For Ni3Mo (Pmmn), the task is to locate the biaxial strain in the (010) plane that gives a volume per atom of 11.65 Å³, with a tolerance of 0.03 Å³. The runs are done with PET-OMat-S in UPET 0.3.1. The calculations can only be run at the following settings: -2.4, -1.2, 0, +1.2 and +2.4 %.

The search begins at 0 %, where the value is 11.80 Å³. Our current result is too high. We know from physics that stretching a crystal usually gives it more volume. This points to -2.4 % as the next setting, and the calculation gives 11.51 Å³.

Drawing a straight line through the last two results, we expect the target near -1.2 %. We run the closest available setting, -1.2 %, and obtain 11.64 Å³. This result is close enough to the target of 11.65 Å³, and the search stops after three runs.